## Finding a crystal with a wanted minimum optical phonon frequency among crystals of space group Pm that contain nitrogen

Among 14 crystals of space group Pm that contain nitrogen, I looked for one with a minimum optical phonon frequency of 67.2 cm⁻¹, within 3.0 cm⁻¹, calculating the minimum optical phonon frequency with PET-OMat-S in UPET for one candidate at a time.

From earlier calculations, the bulk modulus of every candidate is already known. The values are as follows.

```
candidate   bulk modulus (GPa)
AlIn3SbN3                 77.9
Al2Ga2PN3                134.1
GaIn5N6                  124.0
AlGaAsN                   74.0
ScAlB2N4                 169.2
Si3Sn3N8                 131.9
Y3Sc4AlN8                162.7
AlGa5N6                  170.5
Al4B4P3N5                160.2
TaW5N6                   358.4
Al4In4P3N5               105.1
Al4SbAs2N                 70.1
Al3BP2N2                 134.3
TaNbN2                   292.1
```

Earlier results for crystals of space group Pm that contain nitrogen show that those with a higher bulk modulus mostly have a higher minimum optical phonon frequency. I used this to guide the choice of candidates.

Starting with Al2Ga2PN3, I obtained a minimum optical phonon frequency of 130.9 cm⁻¹.

To bring the value down, the next crystal needed a lower bulk modulus. I took Al4SbAs2N, with 70.1 GPa, and the result was 68.8 cm⁻¹.

This crystal is therefore the one sought, found after two runs.